The candidates are 8 crystals of space group R-3m. The goal is a Young's modulus of 39 GPa, within 1 GPa. Each candidate is calculated separately with optB88-vdW in CP2K. The table below gives the known mean nearest-neighbour distance of each candidate. The values are taken from earlier calculations.

| candidate | mean nearest-neighbour distance (Å) |
|---|---|
| LaTlSe2 | 3.124 |
| SiGe | 2.395 |
| Bi2Te2Se | 3.118 |
| InAgO2 | 2.140 |
| LaTlTe2 | 3.323 |
| KLaTe2 | 3.329 |
| CsLaTe2 | 3.413 |
| LaTlS2 | 3.009 |

Earlier results cover crystals of space group R-3m. They show that a larger mean nearest-neighbour distance mostly comes with a lower Young's modulus. The workflow uses this to pick candidates.

1. Candidate one is LaTlTe2. It yields 44 GPa.
2. The result lies above the target. The search moves to a larger mean nearest-neighbour distance. The next candidate is CsLaTe2, with 3.413 Å. It yields 39 GPa.

The sought crystal has been found. No further candidates are checked.